## Adjusting the share of Ta replaced by Nb to reach a target band gap in Ta2O5 (Cm)

At which share of Ta replaced by Nb does the band gap of Ta2O5 (Cm) reach 2.665 eV, within 0.020 eV? To answer this I ran calculations with PBE in CP2K. The crystal structures had been relaxed beforehand with r2SCAN. The calculations can only be carried out at 0, 16.7, 50, 83.3 and 100 %, so the answer is limited to these settings.

The calculation at 16.7 %, the first of the series, gave 2.893 eV. Since the value was too high and the direction was not yet known, I made a second run at 0 %, obtaining 3.135 eV. The direction was wrong. A run on the other side, at 50 %, gave 2.678 eV. As this is within the tolerance, no further runs were needed. The search took three runs in total.